Task: find the pressure at which the lattice parameter a of MgHgS2 (P-4m2) reaches 4.06 Å, within 0.01 Å. Calculations use PBEsol in VASP. Calculations are restricted to the settings 0, 1, 2 and 4 GPa.

At 0 GPa, the first calculation yields 4.11 Å. The result so far is too high, and pressure usually shortens the lattice parameters. On that basis the search continues with 2 GPa, which returns 4.08 Å.

A straight line through the last two runs reaches the target at about 3.3 GPa. The nearest available setting, 4 GPa, gives 4.06 Å. The search ends here, since the result is close enough to the target. Total: three runs.